## Finding the biaxial strain in the (0001) plane at which MgSiN2 (R3m) reaches a given minimum optical phonon frequency

Question: which biaxial strain in the (0001) plane gives MgSiN2 (R3m) a minimum optical phonon frequency of 209 cm⁻¹, to within 1 cm⁻¹? Runs with VASP 6.6.1 at the PBE level settle it. No setting other than -1.5, 0, +1.5 and +3 % can be run.

The first run, at +3 %, gives 213 cm⁻¹. Since the first run was already at an end of the range and came out too high, all remaining settings lie on one side. +1.5 % is next and gives 209 cm⁻¹. That matches 209 cm⁻¹ within tolerance, so the search stops here, after two runs.